Goal: a minimum direct gap of 0.25 eV, to within 0.04 eV. The candidates are 11 crystals that contain indium. PBEsol calculations in the unnamed plane-wave code are run for one at a time.

Each candidate comes with a known mean atomic mass:

| candidate | structure | mean atomic mass (u) |
|---|---|---|
| AlIn2Sb3 | C222_1 | 103.7 |
| ScInN2 | C2/m | 46.9 |
| In2O3 | Pbcn | 55.5 |
| Al3InAs2P2 | C2 | 50.9 |
| V3In3N8 | P-6 | 43.5 |
| Al3In5As4P4 | Cm | 67.4 |
| Ga3In2N5 | I-4m2 | 50.9 |
| GaIn2P3 | Imm2 | 65.4 |
| KZnInH6 | P-6m2 | 25.0 |
| Al5In3Sb8 | Cm | 90.8 |
| AlInCu2O4 | P-3m1 | 41.6 |

Earlier results for crystals that contain indium show a trend. Those with a higher mean atomic mass mostly have a smaller minimum direct gap. This guides the choice. We start with AlInCu2O4. The result is 1.30 eV. Too high. We move to a higher mean atomic mass and pick AlIn2Sb3 (103.7 u). The result is 0.24 eV. That is close enough to 0.25 eV. The search ends after two runs.